Tuning the volume per atom of Na4Br3Cl (Pm-3m) by pressure

For Na4Br3Cl (Pm-3m), the pressure is adjusted until the volume per atom comes to 24.15 Å³, within 0.09 Å³. The volume per atom is calculated with PBEsol in Quantum ESPRESSO. Runs are available only at 0, 0.5, 1, 1.5 and 2 GPa.

At 0 GPa, the first run gives 25.18 Å³. The last result was too high. The next setting was chosen on the side indicated by a known effect. That effect is that pressure lowers the volume per atom. With 1 GPa, the value is 24.17 Å³. No further runs are needed. The tolerance is met.